Out of 13 crystals that contain magnesium, which one has a minimum direct gap of 4.26 eV, within 0.20 eV? We calculate minimum direct gap one candidate at a time with r2SCAN in VASP 6.6.1. Here is the volume per atom of each candidate, from earlier calculations:

<table>
<tr><th>candidate</th><th>structure</th><th>volume per atom (Å³)</th></tr>
<tr><td>Mg3Zn3Cd2Se8</td><td>Cmm2</td><td>25.46</td></tr>
<tr><td>MgZnCd2O4</td><td>Pm</td><td>13.98</td></tr>
<tr><td>MgF2</td><td>Pa-3</td><td>9.91</td></tr>
<tr><td>MgZn2CdTe4</td><td>P-4m2</td><td>31.45</td></tr>
<tr><td>Mg4PBr5</td><td>P-62m</td><td>28.16</td></tr>
<tr><td>MgCd2S3</td><td>P3m1</td><td>24.48</td></tr>
<tr><td>Mg7ZnO8</td><td>P2/m</td><td>9.30</td></tr>
<tr><td>MgBeHgS3</td><td>P3m1</td><td>20.86</td></tr>
<tr><td>MgZn2CdS4</td><td>Cm</td><td>21.70</td></tr>
<tr><td>Mg2SiO4</td><td>Pbam</td><td>8.76</td></tr>
<tr><td>Mg3Hg2O5</td><td>R-3m</td><td>11.29</td></tr>
<tr><td>Mg2Ge3O8</td><td>C2/m</td><td>10.35</td></tr>
<tr><td>MgSiGeSnN4</td><td>Cm</td><td>12.64</td></tr>
</table>

Looking at earlier results for crystals that contain magnesium, we see that a larger volume per atom usually comes with a smaller minimum direct gap. That tells us where to look. We start with Mg4PBr5, and its minimum direct gap comes out at 2.79 eV. Too low. Next is MgZn2CdS4, whose volume per atom is smaller at 21.70 Å³, and it gives 2.53 eV. So MgZn2CdS4 took us further from the target, even though volume per atom said otherwise. Volume per atom is only a rough guide, and the search continues. Since the result is below the target, we pick MgZnCd2O4 with its smaller volume per atom of 13.98 Å³. That gives 0.94 eV. So MgZnCd2O4 took us further from the target, even though volume per atom said otherwise. Volume per atom is only a rough guide, and the search continues. Since the result is below the target, we pick Mg2SiO4 with its smaller volume per atom of 8.76 Å³. That gives 5.53 eV. From a straight line through the last two results, the target sits at about 10.20 Å³ in volume per atom. Nearest of the remaining candidates is Mg2Ge3O8 (10.35 Å³), which gives 4.38 eV. This crystal fits, and the search ends after five runs.